## Screening of crystals that contain platinum by formation energy

This section searches 12 crystals that contain platinum for a formation energy of −0.20 eV/atom, with a tolerance of 0.03 eV/atom. Each candidate is calculated in turn with RPBE using VASP. Earlier calculations provide the volume per atom for all candidates. These values are collected below.

| candidate | volume per atom (Å³) |
|---|---|
| Co2Ni2Pt3Ru (P4mm) | 13.386 |
| Ti2AuPt (P4/mmm) | 16.620 |
| Al2PtIr (P4/mmm) | 14.504 |
| Ti2CoPt (P4/mmm) | 14.896 |
| Ni2Pt2IrSi4 (P3m1) | 15.446 |
| YPt5 (P6/mmm) | 18.720 |
| Ni2Pt2MoSi4 (P3m1) | 15.536 |
| Fe2Co3Pt3 (P-4m2) | 13.449 |
| PtIrSi2 (P4/mmm) | 14.202 |
| NiCu6Pt (Fm-3m) | 12.780 |
| Cu6PdPt (Fm-3m) | 13.327 |
| CoNi2Pt2Si4 (P3m1) | 14.664 |

Among crystals that contain platinum, a larger volume per atom mostly goes with a smaller value of formation energy, according to earlier results. The search makes use of this.

The search starts with Cu6PdPt, whose formation energy comes out as −0.13 eV/atom. Because the result is too high, Fe2Co3Pt3 is calculated next. Its volume per atom of 13.449 Å³ is larger, and it yields −0.16 eV/atom. The result lies above the target. The search therefore moves to PtIrSi2, whose volume per atom is larger at 14.202 Å³, and obtains −0.22 eV/atom. With this result the search for a crystal matching −0.20 eV/atom is complete.